We screen 8 point defects in crystals that contain platinum for a substitution energy of -1.3 eV, allowing 0.1 eV, with sequential r2SCAN calculations in GPAW.

We list the change in volume per atom of all candidates, taken from earlier calculations, in the table below.

```
candidate,crystal structure,defect,change in volume (%)
PtAs2,Pa-3,"Pd-doped, cell of 24 atoms",0.1
ZrTiPt2Si2,Pmn2_1,"Sn-doped, cell of 24 atoms",2.8
YPtBi,half-Heusler,"Sb-doped, cell of 24 atoms",-0.7
PtP2,Pa-3,"Ni-doped, cell of 24 atoms",-1.5
AlPtMo6,Pm-3,"Au-doped, cell of 32 atoms",0.4
PtSnSe4,Imma,"In-doped, cell of 24 atoms",1.5
BaPtSi3,I4mm,"La-doped, cell of 25 atoms",-1.6
PdPtTe2Se2,Pm,"P-doped, cell of 24 atoms",-1.6
```

For point defects in crystals that contain platinum, a larger change in volume per atom mostly goes with a higher substitution energy in earlier results. We use this trend to choose the next candidate.

1. The search begins with Ni-doped PtP2, which yields 1.3 eV.
2. The result lies above the target, which points to La-doped BaPtSi3 with its smaller change in volume per atom of -1.6 %. It yields -1.3 eV.

The value matches the target of -1.3 eV within the tolerance, so this crystal ends the search after two runs.